Which of 10 crystals that contain magnesium has an effective electron mass of 0.28 mₑ, within 0.01 mₑ? The effective electron mass is calculated for one candidate at a time, with vdW-DF-cx in SIESTA 5.4.2. Each candidate has a known band gap from earlier calculations. See the table.

```
candidate	band gap (eV)
Mg2Cd3Te4Se (R3m)	0.710
MgZnSe2 (R-3m)	0.589
Ca2MgTe3 (Cc)	2.991
Mg2GaCuTe4 (I-42m)	0.892
Mg2Zn3Te4Se (R3m)	0.819
Mg4ZnCdAs4 (Pm)	0.492
MgCdGeSnO6 (R3)	1.202
MgZn5O6 (Cm)	1.256
Mg3Zn2CdO6 (Pm)	1.284
MgH2 (Pbcn)	3.701
```

We choose by band gap. For crystals that contain magnesium, a larger band gap has mostly gone with a larger effective electron mass.

First candidate: MgZnSe2. Result: 0.22 mₑ. Below the target. The next candidate, MgCdGeSnO6, has a larger band gap of 1.202 eV. It gives 0.21 mₑ. The rule of thumb did not hold for MgCdGeSnO6. Its result moved away from the target. The band gap is not all that counts. The search goes on. Next comes Mg3Zn2CdO6, chosen for its larger band gap of 1.284 eV because the last result was too low, and it yields 0.22 mₑ. That is too low. So a crystal with a larger band gap is next: Ca2MgTe3, with 2.991 eV. It gives 0.28 mₑ. The result meets 0.28 mₑ. This is the crystal we sought, found after four runs.